Calculations with PBE in VASP 6.6.1 were used to determine at which strain along [11-20] under uniaxial stress the mean nearest-neighbour distance of GaN (wurtzite) comes to 1.9681 Å, within 0.0005 Å. Runs are available at -1.2, 0, +1.2 and +2.4 % and at no other settings, which means the setting in question can only be one of these.

Starting at +2.4 %, the calculation gives 1.9704 Å. It is known that stretching a crystal usually moves its atoms apart. With the current value too high, this pointed the search toward +1.2 %, and the run there gave 1.9691 Å.

A linear estimate from the last two results places the target near +0.3 %. The closest setting available is 0 %, where the value is 1.9678 Å. Since the value is within the tolerance, the search ends at this run, having used three runs in total.